Among 11 crystals of three elements, I searched for one with a minimum direct gap within 0.090 eV of 0.861 eV, calculating the candidates one at a time with HSE06@PBE in GPAW. The crystal structures come from an earlier relaxation with r2SCAN+D3(BJ). For all candidates, the mean atomic mass was known beforehand. It is listed here.

\begin{tabular}{lr}
\hline
candidate & mean atomic mass (u) \\
\hline
MgH2O2 (P-3m1) & 11.7 \\
Al2SeS (P3m1) & 41.2 \\
Al2SeS (P-3m1) & 41.2 \\
BiTeBr (Pnma) & 138.8 \\
SbI3Cl8 (P-1) & 65.5 \\
InSbSe3 (R3m) & 94.7 \\
ZnSnO2 (P4mm) & 54.0 \\
In8Se5S3 (P3m1) & 88.1 \\
Ga3InTe4 (P3m1) & 104.3 \\
Bi3SbTe6 (Cm) & 151.4 \\
Sn4Se7S (Pm) & 88.3 \\
\hline
\end{tabular}

I relied on a trend seen in earlier results for crystals of three elements: where the mean atomic mass is higher, the minimum direct gap mostly falls.

For the first candidate, SbI3Cl8, the minimum direct gap is 2.130 eV.

Since the result is too high, the next candidate has a higher mean atomic mass. I chose InSbSe3 (94.7 u), which gives 0.811 eV.

I therefore take this crystal as the answer to the search, after two runs in total.